A maximum atomic spin moment of 2.6 μB, within 0.1 μB, is the target for a search among 9 crystals of space group Fm-3m. The calculations use LDA in GPAW, one candidate after another. Relaxation of the crystal structures was done first, with r2SCAN.

The following table lists the density of states near the Fermi level for every candidate, taken from earlier calculations.

| candidate | DOS within 0.2 eV of the Fermi level (states/eV per atom) |
|---|---|
| HfTiCl6 | 0.7 |
| K2HfRuO6 | 0.5 |
| ZrCuF6 | 0.5 |
| K2TaRuO6 | 0.5 |
| ZrCoF6 | 0.9 |
| HfTiBr6 | 0.7 |
| HfTiF6 | 0.7 |
| Cs2MoBr6 | 0.7 |
| Tl2MoCl6 | 0.6 |

Earlier results for crystals of space group Fm-3m show that those with a higher density of states near the Fermi level mostly have a larger maximum atomic spin moment. This guides the choice among the candidates.

Starting with HfTiCl6, the result is 1.2 μB.

Too low, so the search moves to a higher density of states near the Fermi level. The choice is ZrCoF6, with 0.9 states/eV per atom, which gives 2.6 μB.

This is the crystal that was looked for, and the search stops here.